Selection from crystals that contain scandium by minimum direct gap

It was to be found which of 9 crystals that contain scandium reaches a minimum direct gap of 4.718 eV, within 0.200 eV. For this, the candidates were calculated one at a time with PBE, using GPAW. Before these calculations, the structures were relaxed with LDA. Below, each candidate is given with its mean atomic mass, which was known in advance.

\begin{tabular}{lrr}
\hline
candidate & structure & mean atomic mass (u) \\
\hline
KScO2 & R-3m & 29.0 \\
Sc2AlGaO6 & P-6m2 & 28.3 \\
RbScO2 & R-3m & 40.6 \\
ScAlO3 & R-3 & 24.0 \\
Y6ScGaN8 & C2/m & 47.5 \\
Sc2InN3 & I4/mmm & 41.1 \\
ScInN2 & Cm & 46.9 \\
Lu2ScGaO6 & P-6m2 & 56.1 \\
NaScO2 & R-3m & 25.0 \\
\hline
\end{tabular}

Earlier results for crystals that contain scandium show that those with a higher mean atomic mass mostly have a smaller minimum direct gap, and this was used to guide the choice of candidates.

The first calculation was done for ScInN2 and gave a minimum direct gap of 1.517 eV. Too low, so the search moved to a lower mean atomic mass, choosing ScAlO3 at 24.0 u. It gave 4.687 eV. This lies within the tolerance, and the search was stopped after two runs, with this crystal as the result.